## Selecting from films that contain gallium by electron affinity

We search 12 films that contain gallium for an electron affinity of 3.095 eV, within 0.030 eV, with one LDA calculation in GPAW per candidate. The calculations use structures previously relaxed with r2SCAN.

The table lists the band gap of each candidate from previous calculations.

```json
[
  {"candidate": "Ga3In3Sb2As4(010)", "crystal structure": "Cm", "film": "19.2 Å", "band gap (eV)": 0.2},
  {"candidate": "GaAlP2(11-20)", "crystal structure": "P3m1", "film": "9.6 Å", "band gap (eV)": 1.6},
  {"candidate": "AlGa2Sb2As(11-20)", "crystal structure": "P3m1", "film": "8.5 Å", "band gap (eV)": 0.8},
  {"candidate": "Al2Ga2AsP3(010)", "crystal structure": "Cm", "film": "9.8 Å", "band gap (eV)": 0.9},
  {"candidate": "AlGa2As3(100)", "crystal structure": "Imm2", "film": "10.0 Å", "band gap (eV)": 0.8},
  {"candidate": "GaIn2SbAs2(010)", "crystal structure": "Imm2", "film": "12.9 Å", "band gap (eV)": 0.5},
  {"candidate": "Ga3Sb2As(100)", "crystal structure": "I-4m2", "film": "4.2 Å", "band gap (eV)": 0.7},
  {"candidate": "Al5GaN6(10-10)", "crystal structure": "P31m", "film": "14.1 Å", "band gap (eV)": 3.0},
  {"candidate": "AlGa2SbAs2(11-20)", "crystal structure": "P3m1", "film": "8.2 Å", "band gap (eV)": 0.9},
  {"candidate": "AlGa2B3N6(010)", "crystal structure": "Cm", "film": "4.3 Å", "band gap (eV)": 0.6},
  {"candidate": "Li3AlGa2Se3S3(010)", "crystal structure": "Cm", "film": "11.0 Å", "band gap (eV)": 2.0},
  {"candidate": "Ga3AlN4(010)", "crystal structure": "Cm", "film": "4.7 Å", "band gap (eV)": 1.4}
]
```

The choice uses the trend found earlier for films that contain gallium: a larger band gap mostly comes with a smaller electron affinity. For the first candidate, AlGa2B3N6(010), the electron affinity is 4.636 eV. This is too high, so a crystal with a larger band gap follows: Al5GaN6(10-10) (3.0 eV), which gives 3.093 eV. The search therefore ends here, with this crystal as the one sought.